The task is to find, among 10 crystals that contain silicon, a crystal whose effective hole mass is 2.380 mₑ to within 0.060 mₑ. I run TPSS calculations in VASP for one candidate after another. The geometries were fixed in advance by a relaxation with PBE, and these calculations used them as they were.

The following table lists the band gap for every candidate, as known from earlier calculations.

```
candidate,band gap (eV)
Hf6SiSnO16 (C2/m),2.70
Hf2SiGeO8 (P-1),2.80
Zr3Si3N8 (R3),2.50
SiGe2SnO8 (P-1),1.60
HfSi2GeO8 (P-1),2.65
Si14GeSn (P-4m2),0.39
K4Na4SiGe3As8 (C2),0.86
SiSnSe4 (P2),1.08
SiGeO4 (P2_1),4.05
Si2P2O (Cmc2_1),1.63
```

Among crystals that contain silicon, a larger band gap mostly goes with a larger effective hole mass, as earlier results show. This tells me which candidate to try. The first candidate is SiSnSe4. Its effective hole mass comes out as 1.051 mₑ. Too low, so the next candidate should have a larger band gap. I pick Hf6SiSnO16, with 2.70 eV, which gives 2.414 mₑ. So this is the crystal the search was after, and I stop here.